Crystals of space group P-6m2: a search by formation energy

Our task is to find, among 11 crystals of space group P-6m2, a crystal whose formation energy is −0.33 eV/atom, within 0.04 eV/atom. We use PBEsol in VASP and calculate one candidate after another.

Before we start, it helps to look at the mean nearest-neighbour distance of each candidate. These values come from earlier calculations:

\begin{tabular}{lr}
\hline
candidate & mean nearest-neighbour distance (Å) \\
\hline
Co2SbP & 2.356 \\
Pd3Ge2 & 2.544 \\
TiSiO4 & 1.666 \\
TiNbCN & 2.071 \\
AlW2N3 & 2.155 \\
Nb4Sb2O & 2.386 \\
ZnAlCu12Bi2 & 2.557 \\
NiPd2PtGe2 & 2.504 \\
V4P2O & 2.086 \\
K2SnPbO4 & 2.210 \\
TaNb5C6 & 2.256 \\
\hline
\end{tabular}

Earlier results tell us something useful about crystals of space group P-6m2: when the mean nearest-neighbour distance is larger, the formation energy is mostly higher as well. This guides which candidate we pick. Our first candidate, TiSiO4, gives −2.96 eV/atom. The value is below the target. We move to a larger mean nearest-neighbour distance and pick Pd3Ge2, with 2.544 Å, which gives −0.34 eV/atom. This crystal meets the target of −0.33 eV/atom, so no more candidates need to be checked. In total the search took two runs.